Which of 10 crystals that contain chlorine has a bulk modulus of 26 GPa, within 1 GPa? I calculated the bulk modulus with r2SCAN+D3(BJ) in GPAW 26.7.0, one candidate at a time. The table below lists the volume per atom for every candidate, taken from earlier calculations.

| candidate | structure | volume per atom (Å³) |
|---|---|---|
| MgCl2 | CdI2 type | 21.8 |
| HgCl | I4/mmm | 27.1 |
| Mg3ICl5 | P31m | 24.8 |
| AuCl | P4_2/ncm | 24.6 |
| SnCl4 | P-43m | 29.7 |
| BeCl2 | CdI2 type | 17.1 |
| KCl | rock salt | 29.9 |
| CsCl | rock salt | 41.8 |
| Li3BrCl2 | I4/mmm | 17.6 |
| AgCl | rock salt | 20.8 |

Earlier results offer a useful hint for crystals that contain chlorine. Those with a larger volume per atom mostly have a lower bulk modulus, so I chose with that in mind. I began with AuCl and got 21 GPa. The result is below the target, so I picked MgCl2, whose volume per atom is smaller at 21.8 Å³. It gives 25 GPa. So MgCl2 it is, with 25 GPa. That took two runs.